Problem: 14 crystals of space group Pmma are candidates for a density of 7.3 g/cm³, within 0.3 g/cm³. We calculate them one by one with PBE in VASP 6.6.1.

For each candidate, the mean atomic mass is given:

| candidate | mean atomic mass (u) |
|---|---|
| SmH3 | 38 |
| SnPbO2 | 89 |
| ErBe | 88 |
| BeTl | 107 |
| InPd | 111 |
| BeH2 | 4 |
| NbRh | 98 |
| FeCl | 46 |
| GaAs | 72 |
| Te | 128 |
| ReW | 185 |
| BeTe | 68 |
| NaF | 21 |
| ScTa | 113 |

For crystals of space group Pmma, earlier results show that those with a higher mean atomic mass mostly have a higher density, so the choice follows mean atomic mass.

The first candidate is SmH3, with a density of 6.5 g/cm³. To bring the value up, we choose a higher mean atomic mass. FeCl has 46 u and gives 3.7 g/cm³. Against the rule of thumb, FeCl lands further from the target. Clearly mean atomic mass alone does not decide, and we continue. Since the value is too low, SnPbO2 follows, its mean atomic mass being higher at 89 u. It yields 7.1 g/cm³. Its value matches 7.3 g/cm³ within the tolerance, so this is the crystal looked for.